### Finding the thickness of a film with (100) faces that gives Cs2PdI6 (I4/mmm) the wanted minimum direct gap

This search looks for the thickness of a film with (100) faces that gives Cs2PdI6 (I4/mmm) a minimum direct gap of 1.13 eV, within 0.02 eV. All runs use r2SCAN in VASP. The available settings are 4.6, 9.2, 13.8 and 18.5 Å, and no others can be run.

At 18.5 Å, the first calculation gives 0.70 eV. The first run already used the setting at one end of the range, and the result came out too low. That leaves only the settings on one side, so the next run uses 9.2 Å, which gives 1.06 eV. We are closer but not yet there, so the next run goes further, to 4.6 Å. It gives 1.13 eV. This falls inside the tolerance, so the search is finished.